Among 11 crystals of space group Fm-3m, we search for a formation energy of −2.974 eV/atom, with a tolerance of 0.100 eV/atom. The formation energy is calculated for one candidate after another, with PBEsol in VASP.

For each candidate, the mean nearest-neighbour distance is already known from earlier calculations. The table shows these values.

```
candidate	mean nearest-neighbour distance (Å)
La2TiVO6	2.098
Cs3ScBr6	3.011
TaV3	2.642
Sr2FeWSe6	2.655
LaNi2PbS6	2.432
Ga7Mo	2.823
ZnAg6Cl8	2.597
Sr2TiTaO6	2.141
Li6MgCl8	2.511
CoPt7	2.742
Ba2CaMoO6	2.162
```

Earlier results for crystals of space group Fm-3m show a trend. Those with a larger mean nearest-neighbour distance mostly have a higher formation energy. I used this to choose the next candidate.

Our first candidate is Ba2CaMoO6, with a calculated formation energy of −2.796 eV/atom. Since the result is too high, we look for a smaller mean nearest-neighbour distance. La2TiVO6 has 2.098 Å. Its result is −3.186 eV/atom. A linear estimate from the last two results gives a mean nearest-neighbour distance of about 2.133 Å. Sr2TiTaO6 is the closest of the remaining candidates, with 2.141 Å. It gives −3.184 eV/atom. After three runs, the search did not find the wanted crystal. Its mean nearest-neighbour distance should lie between 2.141 Å and 2.162 Å, given the search rule and the results so far. We have no untried candidate with a mean nearest-neighbour distance in that range. Of the crystals we tried, Ba2CaMoO6 came closest, with −2.796 eV/atom.